We ask which of 11 crystals of space group Imm2 has a mean nearest-neighbour distance of 2.433 Å, within 0.030 Å. The mean nearest-neighbour distance is calculated with PBEsol in VASP, one candidate at a time.

The table below lists the mean atomic mass of each candidate, which is already known.

```
candidate     mean atomic mass (u)
CrMo2CN2                        47
Si4GeSnC4                       35
Mg2Cd2SiGeO8                    36
ZrTiNbN3                        46
PdPt                           151
Mg3Pb2SeS4                      69
Mg2Sn3O5                        48
ScHfV2W2                       116
Ga5As4P                         68
AlIn4AsP4                       69
GaIn2N3                         57
```

For crystals of space group Imm2, earlier results indicate that the mean nearest-neighbour distance is mostly larger where the mean atomic mass is higher. This relation helps in choosing which candidate to try. A first calculation on PdPt yields 2.741 Å. As the value is too high, the next candidate should have a lower mean atomic mass. For Mg3Pb2SeS4, with 69 u, the calculation gives 2.577 Å. Since the value is too high, we move to a crystal with a lower mean atomic mass, namely GaIn2N3 at 57 u. Its result is 2.019 Å. A linear estimate from the last two results suggests a mean atomic mass near 66 u. The closest remaining candidate is Ga5As4P, with 68 u, which yields 2.413 Å. That crystal meets the target within the tolerance, so the search concludes here, having taken four runs.